Biaxial strain in the (001) plane required for a target volume per atom in MgZnO2 (P4/mmm)

This search looks for the biaxial strain in the (001) plane that gives MgZnO2 (P4/mmm) a volume per atom of 9.92 Å³, with a tolerance of 0.03 Å³. All runs use PBEsol in VASP. The available settings are limited to -3, -1.5, 0, +1.5 and +3 %.

Starting at 0 % gives a value of 9.56 Å³.

So far the value was too low. The next setting, +1.5 %, lies on the side indicated by the fact that stretching a crystal usually gives it more volume. Its result was 9.73 Å³.

A linear estimate from the last two results puts the target near +3.2 %. The closest setting is +3 %, which gives 9.90 Å³.

This is within the tolerance. The search ends after three runs.